### Finding the strain along [0001] under uniaxial stress at which Si8Ge3Sn (P3m1) has the volume per atom we want

Take Si8Ge3Sn (P3m1). We change its strain along [0001] under uniaxial stress until the volume per atom is 22.06 Å³, within 0.02 Å³. The calculations are SevenNet-l3i5, done in SevenNet. Nothing between the listed points is computed. The available settings are -2, -1, 0, +1 and +2 %.

At 0 %, the first run gives 22.28 Å³. Right now we are too high. From physics, stretching a crystal usually gives it more volume. So the next run should use -2 %. That run gives 22.06 Å³. That result falls inside the tolerance. The search ends here, with two runs in total.